## Which strain along [010] under uniaxial stress gives HfSiGe2N4O2 (P1) the wanted minimum direct gap

This search looks for the strain along [010] under uniaxial stress at which the minimum direct gap of HfSiGe2N4O2 (P1) comes to 2.923 eV, within 0.010 eV, using PBE in VASP. Our setup supports runs at -1, 0, +1 and +2 % only.

A first run at 0 % returns 2.867 eV. Too low, and with only one run the right direction is unclear, so we probe +1 %, which returns 2.801 eV. A straight line through the two latest results meets the target near -0.8 %, so the next run uses -1 % and returns 2.927 eV. This value falls within the tolerance, and the search concludes.

The table below lists all runs described above in the order in which they were made.

```
strain (%)	minimum direct gap (eV)
0	2.867
1	2.801
-1	2.927
```